### Biaxial strain in its plane and the film height of SiP (single layer)

This section determines the biaxial strain in its plane at which the film height of SiP (single layer) reaches 4.623 Å, within 0.010 Å, using LAK calculations in VASP 6.6.1. Runs can be carried out at -2, -1, 0, +1 and +2 %, and at no other setting.

A first calculation at -1 % yields 4.654 Å.
The value is above the target, but one result cannot show how the setting should change. A second run at 0 % gives 4.606 Å.
Between the neighbouring settings -1 % and 0 % the result passes the target of 4.623 Å, yet neither value is within the tolerance. The best available approximation is 0 %, which gives 4.606 Å. Linear interpolation places the target at roughly -0.4 %.